Runs with PBEsol in Quantum ESPRESSO 7.5 determine at which biaxial strain in the (0001) plane the density of states near the Fermi level of NbSi2B (R3m) comes to 0.389 states/eV per atom, within 0.007 states/eV per atom. The available settings are limited to -1.5, 0, +1.5 and +3 %.

The first run, at 0 %, gives 0.409 states/eV per atom. The value is too high. With a single run the direction is unclear, so a second run is made at +1.5 %. It gives 0.454 states/eV per atom.

The direction was wrong. A run on the other side, at -1.5 %, gives 0.387 states/eV per atom. The result is within tolerance, which ends the search after three runs. Exactly 0.389 states/eV per atom corresponds, by interpolation, to about -1.36 %.